Target: a mean nearest-neighbour distance of 2.4793 Å for SiGe9 (I-4m2), within 0.0008 Å. Setting: shear strain between [100] and [001]. Method: PBE in VASP 6.6.1. Runs can be done only at 0, +0.75, +1.5 and +2.25 %, and at no other settings.

Run one is at 0 % and comes out at 2.4839 Å.

Run one used an extreme setting, and its value was too high. That leaves settings on one side only, and +1.5 % comes next, giving 2.4770 Å.

By a linear estimate from the last two points, the target sits at about +1.00 %. The run at +0.75 %, the closest available, gives 2.4810 Å.

None of the available settings works. Results for +0.75 % and +1.5 % lie on either side of 2.4793 Å, and there is no setting in between. Of the two, +0.75 % is closer at 2.4810 Å, and a straight-line estimate reaches 2.4793 Å at about +1.07 %.